Finding the pressure that gives Fe (I4/mmm) a chosen lattice parameter c

The task is to find the pressure at which Fe (I4/mmm) has a lattice parameter c of 3.6491 Å, give or take 0.0030 Å. We use PBE in VASP and try one setting after another. Only 0, 1.5, 3 and 6 GPa are available as settings for the runs, and any answer must be chosen from among them.

We begin with a first run at 0 GPa, which gives 3.6761 Å. With a value that is too high, we can use what physics tells us to pick the next setting. In this case pressure usually shortens the lattice parameters, which points toward 3 GPa, and that setting gives 3.6477 Å. The result lies within the tolerance, which means the search is finished. Reaching 3.6491 Å took two runs. Interpolating between the calculated points, we estimate that the value would be exactly 3.6491 Å at roughly 2.85 GPa.